# Adjustment of biaxial strain in the (010) plane to reach a prescribed volume per atom for ZnCd2Cl6 (C2/m)

The biaxial strain in the (010) plane at which the volume per atom of ZnCd2Cl6 (C2/m) reaches 23.997 Å³ within 0.040 Å³ is sought. It is determined by PET-MAD-S 1.6+D3(BJ) calculations with UPET 0.3.1. The settings available for runs are limited to -0.8, 0, +0.8 and +1.6 %.

The first run, at 0 %, gives 23.480 Å³. It is known that stretching a crystal usually gives it more volume. With the current value too low, +0.8 % was therefore chosen next, and 23.739 Å³ was obtained.

The linear estimate based on the last two runs is +1.60 %. Taking the nearest available setting, +1.6 %, yields 24.023 Å³. The target of 23.997 Å³ is thus met within the tolerance, and the search is concluded after three runs.